To find the biaxial strain in the (001) plane at which the strain normal to the plane of ZnGeN2 (Pna2_1) comes to -1.13 % (within 0.20 %), I did a series of CHGNet 0.3.0+D3(BJ) calculations with the chgnet package. Runs are possible at -2.4, -1.2, +1.2 and +2.4 % and at no setting in between.

The run at +2.4 % came first, with -2.23 %. With the current value too low, and given that a crystal that is stretched in a plane usually gets thinner across it, the sensible next step was +1.2 %. It produced -1.11 %. With that, the target of -1.13 % is met within the tolerance, and the search is done.